Finding the share of Te replaced by Se at which MgTe (wurtzite) has a given lattice parameter b

Find the share of Te replaced by Se for which the lattice parameter b of MgTe (wurtzite) equals 7.47 Å, within 0.03 Å. The calculations use LDA and run in Quantum ESPRESSO 7.5. Calculations are available only at 0, 25, 50, 75 and 100 %.

The first setting is 25 %. The value there is 7.64 Å. The value exceeds the target. A second point is needed to see the trend. At 0 % we get 7.80 Å. Fit a straight line to the last two points. The target falls at about 52 %. So the next run is at 50 %. It gives 7.49 Å. The result lies within the tolerance. We are done after three runs.